Which of 8 crystals that contain gold has a degree of spin polarisation near the Fermi level of 75 %, within 2 %? We calculate the degree of spin polarisation near the Fermi level one candidate at a time with LDA in GPAW. The table below gives the volume per atom of each candidate, taken from earlier calculations.

| candidate | structure | volume per atom (Å³) |
|---|---|---|
| Ni3Au | Cu3Au type | 11.79 |
| MnAlAu2 | Heusler | 15.21 |
| MnAu2Sn | Heusler | 17.40 |
| Co3Au | Cu3Au type | 11.85 |
| Co3Au3Sn2 | R3m | 16.28 |
| MnAu | CsCl type | 14.97 |
| Mn2AuPd | Heusler | 14.59 |
| VAu3 | Cu3Au type | 16.36 |

Since earlier results for crystals that contain gold show a larger volume per atom mostly accompanying a lower degree of spin polarisation near the Fermi level, the search among them relied on this tendency. Starting with Co3Au3Sn2, the calculated degree of spin polarisation near the Fermi level is 49 %. The result is below the target, so Mn2AuPd, with a smaller volume per atom of 14.59 Å³, is calculated next and gives 54 %. Since the result lies below the target, we turn to a crystal with a smaller volume per atom, namely Co3Au (11.85 Å³), which yields 74 %. Its value matches the target of 75 % within the tolerance, so this crystal is the one the search was looking for.